At which biaxial strain in the (0001) plane does the density of Nb3ReSe4S4 (P3m1) reach 6.362 g/cm³, within 0.020 g/cm³? I answer this with PBE+D3(BJ) calculations in GPAW. Runs are available at -2, -1, 0, +1 and +2 % and at no other settings.

My first run is at 0 %. It gives 6.475 g/cm³.

The value so far is too high. Since stretching a crystal usually lowers its density, I moved to +1 %, which gives 6.363 g/cm³. +1 % gives 6.363 g/cm³, which is close enough to 6.362 g/cm³. That completes the search in two runs.